**Which share of Sb replaced by As brings Al2SbP (P-4m2) to the desired Young's modulus**

For Al2SbP (P-4m2), the aim was to find the share of Sb replaced by As at which the Young's modulus reaches 95.33 GPa, to within 1.00 GPa. The calculations were made with PET-MAD-S 1.6 in UPET. Runs are possible only at the following settings: 0, 33.3, 66.7 and 100 %.

At 0 %, the first calculation gave 89.47 GPa. 66.7 % was tried next, because the first run, made at the end of the range of settings, gave a value that was too low and left candidates on one side only. It gave 102.11 GPa.

A linear estimate based on the last two runs gives about 31 %, so I took the nearest available setting, 33.3 %. It gave 95.35 GPa. As this is within the tolerance, no further runs were needed. The search took three runs in total.